For LaAlSi (I4_1md), the biaxial strain in the (001) plane is to be found at which the mean nearest-neighbour distance equals 2.7075 Å within 0.0004 Å. To this end, a series of calculations is performed in VASP 6.6.1 with r2SCAN. Runs were possible at -1, 0, +1 and +2 % only, and the discussion below is confined to these settings.

At 0 %, the initial calculation yields a value of 2.7136 Å. This value is above the target, and a single run does not reveal in which direction the setting should change. A second calculation is therefore made at -1 %, giving 2.7165 Å.

Linear estimation from the two latest runs suggests a setting of about +2.1 %. The nearest available choice, +2 %, is calculated next and yields 2.7066 Å. Since the results at 0 % and +2 % bracket the target, an intermediate setting, +1 %, is chosen next. The result is 2.7087 Å. The results for the adjacent settings +1 % and +2 % bracket the target of 2.7075 Å, and no setting lies between them. Since neither result is within the tolerance, the search concludes without success. The best available setting is +2 %, which gives 2.7066 Å, while linear interpolation places the target at about +1.6 %.